**Films that contain oxygen screened for a target electron affinity**

Among 12 films that contain oxygen, which one has an electron affinity of 2.789 eV, within 0.070 eV? To answer this, we calculate the electron affinity with WC in SIESTA, one candidate after another. A prior relaxation with r2SCAN provided the crystal structures. Each candidate's band gap is available from earlier calculations. These values appear in the table that follows.

| candidate | crystal structure | film | band gap (eV) |
|---|---|---|---|
| GaInO3(11-20) | R3c | 7.9 Å | 1.365 |
| ZrGeO4(001) | I4_1/a | 5.3 Å | 3.650 |
| Li2TiO3(010) | C2/c | 4.3 Å | 2.130 |
| MgZnO2(010) | Pmc2_1 | 16.8 Å | 1.781 |
| Ba2YNbO6(110) | Fm-3m | 5.9 Å | 2.765 |
| ScTaO4(010) | P2/c | 17.0 Å | 3.952 |
| Mg4ZnO5(100) | C2/m | 17.2 Å | 0.313 |
| LaYO3(10-10) | R32 | 3.5 Å | 3.680 |
| LiTaO3(11-20) | R3c | 7.8 Å | 3.068 |
| SiO2(101) | P4_12_12 | 8.2 Å | 5.683 |
| YAlO3(11-20) | R-3c | 5.3 Å | 4.153 |
| MgTi2O5(001) | Cmcm | 5.0 Å | 2.678 |

We draw on earlier results for films that contain oxygen. In these, a larger band gap usually comes with a smaller electron affinity. The search is guided accordingly.

1. First, ZrGeO4(001) is calculated. Its electron affinity is 3.551 eV.
2. The result lies above the target. We therefore turn to a crystal with a larger band gap: YAlO3(11-20), at 4.153 eV. Its value is 2.090 eV.
3. A straight line through the last two results puts the target at a band gap of about 3.912 eV. Of the remaining candidates, ScTaO4(010) comes nearest, at 3.952 eV. It gives 2.794 eV.

The search is complete after three runs. This is the crystal sought.